**Adjusting share of Se replaced by Te to set the lattice parameter a of WMoSe3S (Pmn2_1)**

The aim is to find the share of Se replaced by Te at which the lattice parameter a of WMoSe3S (Pmn2_1) equals 3.4000 Å to within 0.0080 Å. Calculations were performed with PBE+D3(BJ) in GPAW. The computed settings are restricted to 0, 33.3, 66.7, 83.3 and 100 %.

The initial calculation at 33.3 % yields 3.2963 Å. Since the result falls short of the target and one run does not indicate the direction, a second calculation was made at 66.7 %. It yields 3.3476 Å. The previous change moved the value toward the target without reaching it. Continuing in the same direction, the run at 83.3 % gives 3.3739 Å. A linear estimate based on the last two runs gives about 100 %. Of the available settings, 100 % is closest. It yields 3.3988 Å. With this result inside the tolerance, the search is complete. It required four runs.

All runs are summarized in the table below, in the sequence in which they were carried out.

| share replaced (%) | a (Å) |
|---|---|
| 33.3 | 3.2963 |
| 66.7 | 3.3476 |
| 83.3 | 3.3739 |
| 100 | 3.3988 |